# Locating the biaxial strain in the (001) plane at which Ba2TiSnO6 (P4/mmm) attains a prescribed mean nearest-neighbour distance

The question here is at which biaxial strain in the (001) plane the mean nearest-neighbour distance of Ba2TiSnO6 (P4/mmm) reaches 2.187 Å, within 0.001 Å, and calculations with PET-MAD-S 1.6 in UPET 0.3.1 are used to answer it. Only the settings -1.2, 0, +1.2 and +2.4 % are open to calculation, which means that the value in question has to be located within this fixed set.

The search opens with a run at +1.2 %, which gives 2.178 Å. It is known that stretching a crystal usually moves its atoms apart. With the current value too low, this fixes the side on which the search must continue, and the run with +2.4 % returned 2.187 Å. This lies within the tolerance, and the search ends here.